Screening crystals that contain cadmium for a target band gap

Which of 12 crystals that contain cadmium has a band gap of 0.700 eV, within 0.060 eV? We calculate the band gap one candidate at a time with vdW-DF in SIESTA. We used structures previously relaxed at the PBEsol level. The candidates and their known mean atomic mass are as follows.

```
candidate            mean atomic mass (u)
Mg3CdF8 (Cmmm)                       28.1
MgCdGe2P4 (I-4)                      50.7
ZnCdPt2 (P4/mmm)                    142.0
Cd6Mo (Fm-3m)                       110.1
MgCd4Te3Se2 (I-4m2)                 101.5
MgZnCd2O4 (Pm)                       47.3
MgZn2CdO4 (Amm2)                     41.4
CdGe2SnN4 (Cm)                       54.1
RbYCdN2 (P222)                       63.0
Zn5CdTe5Se (P3m1)                    96.4
Zn4CdO5 (Cm)                         45.4
CdTe (zinc blende)                  120.0
```

We are guided by a trend from earlier results for crystals that contain cadmium: a higher mean atomic mass mostly comes with a smaller band gap.

The first result, for Cd6Mo, is 0.000 eV. Since the value falls short, we try Zn5CdTe5Se, whose mean atomic mass is lower at 96.4 u. It gives 0.693 eV. This is the crystal we were after, which completes the search.